The biaxial strain in the (0001) plane is sought at which Si5SnC6 (P3m1) has a minimum direct gap of 2.43 eV within 0.01 eV. Each run is a PBE+D3 calculation in CP2K 2026.2. The choice of setting is restricted to -2.4, -1.6, -0.8 and 0 %.

Starting at -2.4 % gives 2.27 eV.

With the first run at an extreme setting giving too low a value, the search can continue on one side only. It continues with -0.8 %, which gives 2.42 eV.

The result is within the tolerance, so the search stops here, after two runs.